The band gap of crystals that contain calcium and the search for a target value

The question was which of 12 crystals that contain calcium would reach a band gap of 0.54 eV, to within 0.10 eV. To answer it, the band gap was calculated for one candidate after another with HSEsol, using VASP 6.6.1. The crystal structures used here had been relaxed beforehand with PBEsol.

For all candidates, the mean atomic mass was already available, as shown in the table.

| candidate | structure | mean atomic mass (u) |
|---|---|---|
| Ca3BiP | Pm-3m | 72.04 |
| Ca2ZnCoSi4O12 | C2 | 25.44 |
| CaZrAl2O6 | P4/mmm | 28.13 |
| CaHgAs | P6_3/mmc | 105.20 |
| Ca2Ta2O7 | Fd-3m | 50.37 |
| CaSe | rock salt | 59.52 |
| CaTi2PbO6 | Cmcm | 43.90 |
| Ca6GeSnO2 | P4/mmm | 46.38 |
| BaCaTi2O6 | Cmcm | 36.91 |
| CaMgGe | half-Heusler | 45.67 |
| Ca12Si3GeO4 | Pmm2 | 35.09 |
| CaCdAsCl | P-6m2 | 65.72 |

The choice was guided by earlier results for crystals that contain calcium, in which a higher mean atomic mass was mostly found together with a smaller band gap. The search began with BaCaTi2O6. Its band gap came out as 3.27 eV. Since the result was above the target, I moved to a higher mean atomic mass and took Ca3BiP (72.04 u). This gave 0.62 eV. This was the crystal that was being looked for, so the search ended.